### Adjustment of biaxial strain in the (001) plane to set the density of ZrHfTiGeO8 (I-4)

This section finds, by PBEsol calculations in VASP 6.6.1, the biaxial strain in the (001) plane at which the density of ZrHfTiGeO8 (I-4) comes within 0.01 g/cm³ of 6.82 g/cm³. Calculations are available only at 0, +0.8, +1.6 and +2.4 %.

The first run, at +2.4 %, gives 6.68 g/cm³.
It is known that stretching a crystal usually lowers its density. As the value so far is too low, the search continued with +0.8 %. The result was 6.82 g/cm³.
This satisfies the tolerance for the target value 6.82 g/cm³, and the search ends after two runs.